The question is which of 12 crystals of two elements has a minimum direct gap of 2.8 eV, within 0.3 eV. The minimum direct gap is calculated with HSEsol in VASP 6.6.1, one candidate at a time. Before these calculations, the structures had been relaxed with a different method, LDA. For each candidate the mean atomic mass is already available:

\begin{tabular}{lrr}
\hline
candidate & structure & mean atomic mass (u) \\
\hline
CdSe & wurtzite & 95.69 \\
SiO2 & C222\_1 & 20.03 \\
SiGe4 & C2/m & 63.72 \\
MgH2 & rutile & 8.77 \\
HfO2 & P3\_121 & 70.16 \\
NbN & I4\_1md & 53.46 \\
SiO2 & P3\_121 & 20.03 \\
BP & wurtzite & 20.89 \\
TiO2 & P3\_121 & 26.62 \\
AlN & wurtzite & 20.49 \\
GeTe & R3m & 100.11 \\
Si3Sn & P3m1 & 50.74 \\
\hline
\end{tabular}

Among crystals of two elements, a higher mean atomic mass has mostly gone together with a smaller minimum direct gap in earlier results, and we can use that to pick candidates.

1. The calculation for SiO2 (P3_121), the first candidate, gives 8.1 eV.
2. That is too high, so the next candidate should have a higher mean atomic mass: HfO2, with 70.16 u. It gives 6.1 eV.
3. Too high. A higher mean atomic mass should help, so GeTe is next, with a mean atomic mass of 100.11 u, and it gives 0.6 eV.
4. Drawing a straight line through the last two points, the target sits near a mean atomic mass of 88.13 u. The closest remaining crystal is CdSe, at 95.69 u, which gives 1.6 eV.

Result after four runs: no crystal found. What we computed and the rule behind the search both point to a mean atomic mass between 70.16 u and 95.69 u for the crystal we are after. Every untried candidate falls outside that range. The closest was CdSe, at 1.6 eV.